For Si11Ge3C2 (Cm), the share of Ge replaced by Sn is adjusted until the calculated maximum zone-centre vibration frequency lies within 3 cm⁻¹ of 585 cm⁻¹. All runs use MACE-MPA-0 in MACE. Runs can be performed at 0, 33.3, 66.7 and 100 %, and at no other setting.

The search begins at 33.3 %, where the value obtained is 555 cm⁻¹. Result below target, direction unknown. Second run at 66.7 %: 557 cm⁻¹.

The last step moved in the right direction but not far enough, so the next run is at 100 %, further on. It gives 586 cm⁻¹. With this result the target of 585 cm⁻¹ is reached within the tolerance, and the search stops. An interpolation between the runs puts the setting that gives exactly 585 cm⁻¹ near 98.9 %.